## Crystals that contain aluminium: selection by formation energy

Using PBEsol in Quantum ESPRESSO, the formation energy is calculated for candidates from a set of 12 crystals that contain aluminium, one after another, until one reaches -0.302 eV/atom within 0.040 eV/atom.

For all candidates, the mean atomic mass is available in advance, as shown below.

\begin{tabular}{lr}
\hline
candidate & mean atomic mass (u) \\
\hline
Al3Ga6In2SbP12 (C2) & 50.9 \\
Al2Ga2Sb3P (P3m1) & 73.7 \\
AlCu3 (Pmmm) & 54.4 \\
AlGaSbP (P222\_1) & 62.4 \\
AlCo3 (Cu3Au type) & 50.9 \\
Al2SbAs (Pmn2\_1) & 62.7 \\
GaAlN2 (Cm) & 31.2 \\
Al5SbAs2P2 (R3m) & 46.8 \\
Al4GaSb3P2 (R3m) & 60.5 \\
YAl4Ga3N8 (Pm) & 32.4 \\
AlIn2Sb3 (Imm2) & 103.7 \\
Al7GaP4N4 (P1) & 27.4 \\
\hline
\end{tabular}

In earlier results for crystals that contain aluminium, those with a higher mean atomic mass mostly had a higher formation energy. The search relies on this trend when choosing candidates.

For the first candidate, Al2Ga2Sb3P, the calculated formation energy is -0.160 eV/atom. This is too high, so the next candidate should have a lower mean atomic mass: Al2SbAs, with 62.7 u. It gives -0.260 eV/atom. Drawing a straight line through the two most recent results points to a mean atomic mass near 58.1 u. Among the crystals left, Al4GaSb3P2, at 60.5 u, is nearest, and its result is -0.229 eV/atom. The value for Al4GaSb3P2 runs against the expected trend and lies further from the target. Other factors besides the mean atomic mass play a part, and the search continues. Since the result is above the target, a crystal with a lower mean atomic mass is chosen next. This is Al3Ga6In2SbP12, whose mean atomic mass is 50.9 u, and its result is -0.289 eV/atom. That result is within the tolerance, so this is the crystal that was sought.